The goal is a lattice parameter a of 3.1968 Å for HfSi3C4 (P3m1), within 0.0020 Å. We look for the pressure that gives it. The runs use PBE in GPAW. The catch is that runs exist for 0, 1.5, 3 and 6 GPa and for nothing in between.

The search begins at 0 GPa, which gives 3.2134 Å. The value came out too high. What we know is that pressure usually shortens the lattice parameters. So 3 GPa is the sensible next step. It gives 3.1960 Å. This meets the target 3.1968 Å within the tolerance. No more runs are needed.